FeCo (CsCl type): finding the pressure that gives a chosen maximum zone-centre phonon frequency without LO shift

We seek the pressure at which the maximum zone-centre phonon frequency without LO shift of FeCo (CsCl type) comes to 248.4 cm⁻¹, within 0.4 cm⁻¹. Each run is a calculation with PBEsol in VASP 6.6.1. Calculations can be run only at the settings 0, 1.5, 3 and 4.5 GPa.

We begin at 4.5 GPa. The result is 256.7 cm⁻¹. The opening run sat at one end of the range of settings. Its value is too high. This leaves only the settings on one side. The search continues with 3 GPa, which yields 254.1 cm⁻¹.

A straight line through the last two runs reaches the target at about -0.3 GPa. The nearest available setting is 0 GPa, and it gives 248.5 cm⁻¹. With this result the target is met within the tolerance. In total the search took three runs.

The complete sequence of runs is given in the table that follows. Each row corresponds to one run, in chronological order.

| pressure (GPa) | max. phonon at Γ, no LO shift (cm⁻¹) |
|---|---|
| 4.5 | 256.7 |
| 3 | 254.1 |
| 0 | 248.5 |